**Finding the pressure that gives HfAl (Cmcm) a chosen melting point**

The task is to find the pressure at which the melting point of HfAl (Cmcm) reaches 2013.89 K, within 20.00 K. Calculations with r2SCAN in VASP answer it. A machine-learned potential gave a first melting point, which was then corrected to r2SCAN. Settings are fixed in advance. They are 0, 5, 10 and 20 GPa, and runs are possible at these only.

The opening run uses 0 GPa. It yields 1876.37 K. The first run used the setting at one end of the range. Its value was too low. Only settings on one side remain. The next run uses 10 GPa. It gives 2091.33 K. A straight line through the last two runs reaches the target at about 6.4 GPa. The nearest available setting is 5 GPa. It gives 2024.02 K. This lies within the tolerance. The search took three runs.